Identifying a crystal with a prescribed maximum zone-centre phonon frequency without LO shift among crystals of space group I422

To find a crystal among 14 crystals of space group I422 whose maximum zone-centre phonon frequency without LO shift equals 171.42 cm⁻¹ within 10.00 cm⁻¹, we calculated the maximum zone-centre phonon frequency without LO shift candidate by candidate using MACE-MPA-0 in MACE.

The known values of the mean atomic mass for the candidates are collected in the following table.

| candidate | mean atomic mass (u) |
|---|---|
| AgAuPb4 | 188.9 |
| Zr4CoCu | 81.2 |
| AuRhBi4 | 189.3 |
| SrMgO4 | 29.3 |
| Al4CuRu | 45.4 |
| ScNbSn4 | 102.1 |
| Al4CoPt | 60.3 |
| LiInNi2F8 | 32.6 |
| In4CuAg | 105.1 |
| KLiSn4Br10 | 82.5 |
| Zr4CoAg | 88.6 |
| In4NiAg | 104.3 |
| LiIn4Cu | 88.3 |
| Sr4LiMg | 63.6 |

For crystals of space group I422, a higher mean atomic mass has mostly been found alongside a lower maximum zone-centre phonon frequency without LO shift in earlier results, which informed the order in which candidates were examined. We began with LiIn4Cu, for which the calculation yields 345.96 cm⁻¹. As the value lies above the target, the search continued with In4CuAg, which has a higher mean atomic mass of 105.1 u and gives 160.33 cm⁻¹. A straight line through the last two results puts the target at a mean atomic mass of about 104.1 u. Of those left, In4NiAg comes nearest (104.3 u), and it gives 165.58 cm⁻¹. This candidate is accordingly the crystal in question, which brought the search to an end.